Among 11 crystals of space group Imm2, which one has a shear modulus of 146.1 GPa, within 6.0 GPa? I find out with PET-OMAD-S calculations in UPET 0.3.1, one crystal at a time.

Here is the volume per atom of each candidate, as known from previous calculations.

```
candidate,volume per atom (Å³)
GaIn4P5,24.275
AlIn2Sb3,32.586
Si4SnC5,11.300
Ta2NbN3,10.646
Ta3Nb5N8,10.443
AlB2P3,14.082
TiTa2Al8W,15.495
TaNbSb2,20.720
NbSbAs2I2,30.010
Mg4Cd4TeSe3S4,26.028
GaIn4Sb5,33.317
```

I choose the candidates using a trend from earlier results: among crystals of space group Imm2, the shear modulus is mostly lower where the volume per atom is larger. The first candidate is NbSbAs2I2, and its shear modulus comes out as 11.8 GPa. I need a higher value, so I go to a crystal with a smaller volume per atom. For Si4SnC5, with 11.300 Å³, I get 142.8 GPa. So this crystal is the one I wanted, and I stop here.